Selecting a crystal with a target mean nearest-neighbour distance from crystals of three elements

We searched 9 crystals of three elements for a crystal whose mean nearest-neighbour distance equals 3.026 Å to within 0.030 Å, calculating one candidate at a time with PBE in SIESTA.

The table below lists the mean atomic mass, known in advance for each candidate.

| candidate | mean atomic mass (u) |
|---|---|
| Ga3AsP2 (Imm2) | 57.7 |
| La3AlP (Pm-3m) | 94.9 |
| Li3AsO4 (I4/mmm) | 20.0 |
| AuPd5Sn2 (Amm2) | 120.8 |
| CuPO2 (P4mm) | 31.6 |
| Sc3InC (Pm-3m) | 52.3 |
| YZnSi (P-62m) | 60.8 |
| ZrVMn (Imma) | 65.7 |
| LaAl3Ag2 (P6/mmm) | 72.6 |

Earlier results for crystals of three elements had shown a tendency for those with a higher mean atomic mass to have a larger mean nearest-neighbour distance as well, and the search made use of this.

1. The search began with Ga3AsP2, which gave 2.417 Å.
2. The next candidate, La3AlP, was chosen for its higher mean atomic mass of 94.9 u, because the previous value was too low. It gave 3.024 Å.

This matched the target of 3.026 Å within the tolerance, so this crystal was the one being looked for.